# Target band gap for Na2Si2Se5 (Cmcm): scan of biaxial strain in the (100) plane

Sought: the biaxial strain in the (100) plane at which Na2Si2Se5 (Cmcm) has a band gap of 2.273 eV, within 0.008 eV. Calculations with PBEsol in GPAW 26.7.0. Calculations can be run at -2.25, -1.5, -0.75 and 0 % and at no other settings.

The first run, at 0 %, gives 2.436 eV.

The first run used the extreme setting, and its value was too high, so only settings on one side remain. Next is -1.5 %, giving 2.348 eV.

A straight line through the last two runs reaches the target at about -2.78 %. The nearest available setting, -2.25 %, gives 2.273 eV.

That matches 2.273 eV within tolerance, and the search stops here, after three runs.